Using VASP with PBE, we vary the biaxial strain in the (11-20) plane for Ga3AsPN (P3m1) until its strain normal to the plane comes to −1.2 %, within 0.2 %. Runs are possible only at -2.4, -1.2, +1.2 and +2.4 %, so the answer is limited to these settings.

The first run, at −2.4 %, gives 1.9 %. Setting +1.2 % is tried next and gives −0.9 %. The choice follows from the last result being too high, since a crystal that is stretched in a plane usually gets thinner across it. Going further in the same direction, the run at +2.4 % gives −1.8 %. Neither +1.2 % nor +2.4 % meets the tolerance, although the target of −1.2 % lies between their results and the two settings are neighbours. The closest result is −0.9 %, from +1.2 %. Drawing a straight line between both results gives about +1.6 % for the target.